This search asks which biaxial strain in the (001) plane gives SiGe5N8 (I-4) a band gap of 4.732 eV, with a tolerance of 0.030 eV. The answer comes from a series of calculations with PBE0@PBE in GPAW. For these calculations we started from crystal structures that had been relaxed with PBEsol. Only -2.4, -1.2, 0, +1.2 and +2.4 % are available as settings for the runs, and any answer must be chosen from among them.

The first run is made at +2.4 % and gives a value of 4.099 eV.

Since the first run sat at the edge of the available settings and its value was too low, all remaining candidates lie on one side. Of these, 0 % comes next, and it gives 4.461 eV.

We moved the right way, but the target has not been reached yet. The next run, further on at -1.2 %, gives 4.606 eV.

From a linear estimate based on the latest two runs, the target should be reached at about -2.2 %. We choose -2.4 % as the nearest setting and obtain 4.724 eV.

The result lies within the tolerance, which means the search is finished. Reaching 4.732 eV took four runs.